## Adjusting the biaxial strain in the (111) plane to reach a target minimum optical phonon frequency in CeO2 (fluorite)

A value of the biaxial strain in the (111) plane is looked for at which the minimum optical phonon frequency of CeO2 (fluorite) lies within 1 cm⁻¹ of 274 cm⁻¹. The calculations are done in VASP 6.6.1 with PBEsol. Runs are restricted to a fixed set of settings, namely 0, +0.5, +1 and +1.5 %.

The search is started at 0 %, where 280 cm⁻¹ is obtained. The first run was made at an end of the range, and the value obtained was too high. Only the settings on one side therefore remain, so +1 % is tried next. It gives 269 cm⁻¹. By a linear estimate through the last two points, about +0.55 % would be needed. The run is therefore made at +0.5 %, the nearest available setting, and gives 274 cm⁻¹. This is within the tolerance, so the search is complete.